The question here is at which shear strain between [1-100] and [11-20] the mean nearest-neighbour distance of TiS2 (CdI2 type) reaches 2.4196 Å, within 0.0009 Å. We answer it with rev-vdW-DF2 calculations in VASP. Only a fixed set of settings is available for runs, namely 0, +1.5, +3 and +4.5 %.

We start at +1.5 % and get 2.4135 Å.

That falls short of the target. To see which way to go we need a second run, at +4.5 %, and it gives 2.4014 Å.

A straight line through the last two runs reaches the target at about 0.0 %. The nearest available setting is 0 %, which gives 2.4198 Å.

That lands within the tolerance, so we are done after three runs.